### Selection by electron affinity from films that contain oxygen

The task in this entry is to find, among 12 films that contain oxygen, one whose electron affinity is 1.26 eV within 0.10 eV. Each candidate is calculated separately with PBE0@PBE in GPAW. Before these calculations I relaxed the crystal structures with a different method, PBE.

I list the band gap of each candidate as found in earlier calculations.

```
candidate         crystal structure    film  band gap (eV)
Li2CO3(001)                    C2/c   8.7 Å          7.438
In2O3(0001)                    R-3c  14.8 Å          3.167
Na2TaNbO6(11-20)                R-3  11.1 Å          5.371
BaLaGaO4(100)                  I4mm   6.0 Å          3.238
GaInO3(0001)                    R-3  14.3 Å          3.772
LaNbO4(001)                  I4_1/a   8.8 Å          6.668
YNbO4(100)                     P2_1  10.4 Å          5.465
HfO2(100)                  P4_2/nmc   7.2 Å          6.340
HfGeO4(001)                  I4_1/a   7.9 Å          6.068
Bi2SeO2(101)                 I4/mmm  11.2 Å          2.746
SiCO4(010)                       Cc   3.9 Å          8.709
ZrO2(001)                    P2_1/c  10.6 Å          6.578
```

I choose candidates with the help of earlier results for films that contain oxygen: in these, the band gap and the electron affinity mostly move in opposite directions, so a larger band gap points to a smaller electron affinity.

In2O3(0001) comes first and gives 4.74 eV.

Too high. I therefore pick SiCO4(010), whose band gap is larger at 8.709 eV, and obtain 1.29 eV.

This crystal fits 1.26 eV, and it ends the search after two runs.